This section looks for a maximum gap near the Fermi level of 3.0 eV among 14 point defects in crystals that contain scandium, with a tolerance of 0.1 eV. Calculations use PBEsol in VASP 6.6.1 and are done one by one. Earlier calculations give the distance to the site's neighbours for each candidate. These values are listed below.

| candidate | crystal structure | defect | mean distance to neighbours (Å) |
|---|---|---|---|
| Y2ScInN4 | P2/m | Zr-doped, cell of 32 atoms | 2.287 |
| ScZnAlO4 | R3m | Ga-doped, cell of 28 atoms | 1.904 |
| ScAl2InO6 | R3 | 12.5% Si | 1.818 |
| ScZnGaO4 | R3m | F-doped, cell of 28 atoms | 2.271 |
| Sc3InN4 | Pmmm | Al-doped, cell of 32 atoms | 2.156 |
| Sc2InN3 | Immm | O-doped, cell of 30 atoms | 2.322 |
| YSc4InN6 | C2/m | Zr-doped, cell of 36 atoms | 2.246 |
| ScIn2Cu3O6 | P-3m1 | Pb-doped, cell of 36 atoms | 2.276 |
| YScInN3 | Imm2 | S-doped, cell of 30 atoms | 2.550 |
| Sc2GeTe4 | – | Ga-doped, sheet, cell of 28 atoms | 2.950 |
| YScAl2N4 | P2/m | Mg-doped, cell of 32 atoms | 2.273 |
| Sc2AlInO6 | R3 | Ti-doped, cell of 40 atoms | 2.057 |
| Y2ScInO6 | R3 | 12.5% Zn | 2.180 |
| ScAlInN3 | P3m1 | Hg-doped, cell of 36 atoms | 2.235 |

The choice is guided by earlier results for point defects in crystals that contain scandium. In these, the maximum gap near the Fermi level is mostly smaller where the distance to the site's neighbours is larger.

A first calculation on S-doped YScInN3 gives 1.2 eV. The result falls short of the target. We move to Al-doped Sc3InN4, with a smaller distance to the site's neighbours of 2.156 Å, and get 0.6 eV. For Al-doped Sc3InN4, the value moved the wrong way. The distance to the site's neighbours is therefore not the only factor. The search goes on. To bring the value up, a crystal with a smaller distance to the site's neighbours is chosen. This is Ga-doped ScZnAlO4 (1.904 Å), which gives 3.1 eV. This meets the target of 3.0 eV. The search ends here.